Which pressure gives Zr3Al (Cu3Au type) the wanted mean nearest-neighbour distance

Here I determine the pressure at which Zr3Al (Cu3Au type) reaches a mean nearest-neighbour distance of 3.0254 Å, within 0.0030 Å, by calculation with PBEsol in the unnamed code. Runs are only possible at 0, 2, 4, 6 and 8 GPa.

At 0 GPa I obtain 3.0612 Å. With the value too high, I use the fact that pressure usually brings the atoms closer together and pick 2 GPa next. This gives 3.0428 Å. A linear estimate from the last two runs puts the target at about 3.9 GPa. I use the nearest setting, 4 GPa, and obtain 3.0257 Å. I am now within the tolerance of the target and stop after three runs.